Which strain along [001] under uniaxial stress gives CoPt3Si8 (Cmmm) a density of 7.823 g/cm³, within 0.007 g/cm³? Runs with PBE in VASP 6.6.1 settle the question. Calculations are available only at the following settings: -1.5, 0, +1.5 and +3 %.

Starting at +3 %, the value comes out as 7.747 g/cm³. It is known that stretching a crystal usually lowers its density. As the value is too low, the search moves to +1.5 % and obtains 7.779 g/cm³. Drawing a straight line through the last two results puts the target near −0.6 %. At 0 %, the nearest setting, the value is 7.810 g/cm³. The change was in the right direction but too small. Going on to −1.5 % gives 7.844 g/cm³. The target of 7.823 g/cm³ falls between the results for −1.5 % and 0 %, which are neighbours among the available settings. Neither result is within the tolerance, so the search ends without a match. The nearest value, 7.810 g/cm³, comes from 0 %, and linear interpolation places the target at about −0.6 %.

The following table gives every run in order of execution.

```json
[
  {"strain (%)": 3, "density (g/cm³)": 7.747},
  {"strain (%)": 1.5, "density (g/cm³)": 7.779},
  {"strain (%)": 0, "density (g/cm³)": 7.810},
  {"strain (%)": -1.5, "density (g/cm³)": 7.844}
]
```